Calculations with PBEsol, run in the unnamed code, are used to find the biaxial strain in the (001) plane that gives Mo (bcc) an in-plane stress of 8.8 GPa within 0.9 GPa. Calculations are possible at -1.6, -0.8, +0.8 and +1.6 % and at no other settings.

The initial run at -1.6 % gives a value of -9.6 GPa. The value obtained is too low. Physically, more stretching needs more tensile stress. The search accordingly proceeds to +0.8 %, with a result of 4.4 GPa. The last two runs, joined by a straight line, point to about +1.55 %. At +1.6 %, the nearest setting available, the result is 8.3 GPa. This value meets the tolerance, and no further runs are needed.